The question is which pressure brings the density of Sc2AlInO6 (R3) to 5.054 g/cm³, within 0.007 g/cm³. Calculations with r2SCAN in the unnamed plane-wave code answer it. Runs are possible only at 0, 2, 4 and 6 GPa.

First setting: 0 GPa. Result: 4.911 g/cm³. So far the result is too low. Since pressure raises the density, the next setting is 4 GPa. It gave 5.009 g/cm³. A straight line through the last two results points to roughly 5.8 GPa. The next run uses 6 GPa, the nearest setting. It yields 5.056 g/cm³. The result lies within the tolerance. No further runs are needed.